Which pressure gives SiCO4 (C2) a density of 2.58 g/cm³, within 0.02 g/cm³? We find out by calculation with PBE in SIESTA. Only the settings 0, 2.5, 5 and 7.5 GPa are open to us.

The starting point is 5 GPa. There the value is 2.49 g/cm³. So far the value is too low. We know that pressure raises the density. The search therefore moves to 7.5 GPa. The result is 2.59 g/cm³.

That result is close enough to the target of 2.58 g/cm³. The search stops here. Exactly 2.58 g/cm³ would correspond to about 7.25 GPa, interpolated between the runs.